**Identifying a crystal with the required maximum atomic spin moment among crystals that contain vanadium**

Calculations with r2SCAN in GPAW are carried out on 10 crystals that contain vanadium, one at a time, to find one with a maximum atomic spin moment of 3.358 μB, within 0.060 μB. The atomic positions and cell parameters were fixed at the result of a preceding relaxation with PBEsol.

Earlier calculations provide the density of states near the Fermi level for every candidate, as summarised in the following table.

| candidate | structure | DOS within 0.2 eV of the Fermi level (states/eV per atom) |
|---|---|---|
| Rb2KVF6 | Fm-3m | 0.76 |
| HfV | WC type | 1.15 |
| KNa2VF6 | Fm-3m | 0.75 |
| LiVTe2 | R-3m | 0.82 |
| VMnSbAs | P3m1 | 0.55 |
| Ca3VAs2C | P-6m2 | 0.49 |
| KVTl2F6 | Fm-3m | 0.75 |
| VPt3 | Cu3Au type | 0.90 |
| VMnBiAs | P3m1 | 0.64 |
| Sr2TiVTe6 | P-3m1 | 0.83 |

The selection of candidates is guided by earlier results for crystals that contain vanadium, in which a higher density of states near the Fermi level mostly goes with a smaller maximum atomic spin moment.

The first calculation is carried out for HfV and yields a maximum atomic spin moment of 1.403 μB. Being below the target, this result points to a crystal with a lower density of states near the Fermi level. VMnBiAs, whose density of states near the Fermi level is 0.64 states/eV per atom, gives 3.325 μB. This crystal is therefore the one sought, and the search ends after two runs.